# Finding the share of Te replaced by Se that gives CdTe (wurtzite) a chosen density

We want to know at which share of Te replaced by Se the density of CdTe (wurtzite) comes to 5.47 g/cm³, allowing a deviation of 0.01 g/cm³. Calculations with PBE in Quantum ESPRESSO give the answer. Calculations are available at 0, 25, 62.5, 87.5 and 100 % and at no other settings.

The search begins with a run at 87.5 %, which gives 5.37 g/cm³. We are below the target, but one run cannot tell us the direction. A second run at 62.5 % gives 5.42 g/cm³. The last two runs define a straight line, which crosses the target at about 38 %. At 25 %, the nearest available setting, the result is 5.47 g/cm³. That is close enough to 5.47 g/cm³, and no further runs are needed.